## Search for the biaxial strain in the (0001) plane at which HfRhGe (P-62m) reaches a target in-plane stress

The biaxial strain in the (0001) plane at which the in-plane stress of HfRhGe (P-62m) equals −5.14 GPa within 0.40 GPa is sought. Calculations are carried out with PBEsol in GPAW 26.7.0. Runs are restricted to the settings -2, -1, +1 and +2 %.

At +2 %, a value of 3.74 GPa is obtained in the first run.

The value obtained so far is too high. Since more stretching needs more tensile stress, the next run is made with −1 %, which gives −2.25 GPa.

A straight line through the last two runs reaches the target at about −2.4 %. The nearest available setting, −2 %, is used next and gives −5.25 GPa.

This result is accepted as within the tolerance, and the search is concluded.